# The biaxial strain in the (001) plane at which MnNi4Cu3 (I4/mmm) reaches a target volume per atom

For MnNi4Cu3 (I4/mmm), we search for the biaxial strain in the (001) plane that gives a volume per atom of 11.588 Å³, within 0.004 Å³, using PBE as implemented in VASP 6.6.1. We compute this quantity only at 0, +0.5, +1 and +1.5 %.

At 0 %, the calculation yields 11.526 Å³.

Because stretching a crystal usually gives it more volume and the present value is too low, we choose +0.5 % as the next setting. It gives 11.558 Å³.

From a linear estimate, the target lies at about +0.97 %. The nearest setting we can use is +1 %, and it yields 11.588 Å³.

This result lies within the tolerance, and the search ends.